Finding the biaxial strain in the (0001) plane that gives Zn2TeSe (R3m) a chosen minimum direct gap

Here we search for the biaxial strain in the (0001) plane that brings the minimum direct gap of Zn2TeSe (R3m) to 0.450 eV, to within 0.005 eV. Each trial is a calculation with PBE in CP2K. Only -3, -2, -1 and 0 % are available as settings for the runs, and any answer must be chosen from among them.

A first run at 0 % gives us 0.465 eV.

Since the first run sat at the edge of the available settings and its value was too high, all remaining candidates lie on one side. Of these, −1 % comes next, and it gives 0.451 eV.

That result is close enough to the target, 0.450 eV, and the search ends after two runs.